This memo sets out a search for the biaxial strain in the (100) plane giving MoB (Cmcm) a maximum zone-centre phonon frequency without LO shift of 648.50 cm⁻¹ within 5.00 cm⁻¹, using MACE-MPA-0 calculations in MACE. Calculations can only be run at the following settings: 0, +1.2, +2.4 and +3.6 %.

At 0 % the result is 674.82 cm⁻¹. Because the first setting was at the edge of the range and its value was too high, the remaining settings all lie in one direction. +1.2 % follows and returns 645.14 cm⁻¹. The value falls within tolerance, which concludes the search after two runs. An interpolation between the results places an exact 648.50 cm⁻¹ at about +1.06 %.